## A screen of crystals that contain manganese by formation energy

The question here is which of 14 crystals that contain manganese reaches a formation energy of -0.411 eV/atom, give or take 0.090 eV/atom. We calculated the formation energy one candidate at a time, using LDA in GPAW. The known mean atomic mass values of the candidates are these:

<table>
<tr><th>candidate</th><th>structure</th><th>mean atomic mass (u)</th></tr>
<tr><td>TiMn2AuO4</td><td>Pmmm</td><td>52.34</td></tr>
<tr><td>Mn2P2O7</td><td>C2/m</td><td>25.80</td></tr>
<tr><td>MnCrTe2</td><td>Pnnm</td><td>90.53</td></tr>
<tr><td>VMnO4</td><td>Cmcm</td><td>28.31</td></tr>
<tr><td>MnFeNi6</td><td>P4/mmm</td><td>57.87</td></tr>
<tr><td>MnSi</td><td>P2_13</td><td>41.51</td></tr>
<tr><td>MnPdSi</td><td>P-62m</td><td>63.15</td></tr>
<tr><td>MnFe3B2</td><td>Fmm2</td><td>40.68</td></tr>
<tr><td>MnCoRhGe</td><td>F-43m</td><td>72.35</td></tr>
<tr><td>Mn2Co4SnSb</td><td>R-3m</td><td>73.26</td></tr>
<tr><td>YMnO3</td><td>P6_3/mmc</td><td>38.37</td></tr>
<tr><td>MnP</td><td>Pnma</td><td>42.96</td></tr>
<tr><td>MnCoNi2</td><td>C2/m</td><td>57.81</td></tr>
<tr><td>MnFeCo6</td><td>P4/mmm</td><td>58.05</td></tr>
</table>

To pick candidates, we used a trend from earlier results for crystals that contain manganese. There, a higher mean atomic mass mostly comes with a higher formation energy.

1. The first candidate is MnCoRhGe, and its formation energy comes out as -0.209 eV/atom.
2. The result is too high. MnPdSi, with a mean atomic mass of 63.15 u, is a candidate with a lower mean atomic mass, and it gives -0.345 eV/atom.

This matches -0.411 eV/atom within the tolerance, so the search is over.